This section describes a search for the biaxial strain in the (100) plane that brings the mean nearest-neighbour distance of TaNb3C2N2 (C2/m) to 2.210 Å, within a tolerance of 0.002 Å. All runs used PBE in GPAW. Only the settings 0, +1.5, +3 and +4.5 % are accessible in these calculations.

The first run, at 0 %, gives 2.199 Å. Our value is too low. We know that stretching a crystal usually moves its atoms apart, so the next setting to try is +3 %, and it yields 2.222 Å. A straight line through the last two runs reaches the target at about +1.4 %. The nearest available setting is +1.5 %, which gives 2.209 Å. This is within the tolerance of the target, and the search ends here.